We seek the biaxial strain in the (0001) plane that brings the mean nearest-neighbour distance of SiC (wurtzite) to 1.882 Å. The tolerance is 0.001 Å. Calculations use PET-OMat-S in UPET. Calculations are available only at -0.75, 0, +0.75 and +1.5 %.

A first run at 0 % yields 1.893 Å. The value so far is too high. Since stretching a crystal usually moves its atoms apart, the next run uses -0.75 %. It gives 1.882 Å. This value is close enough to 1.882 Å. The search is complete after two runs.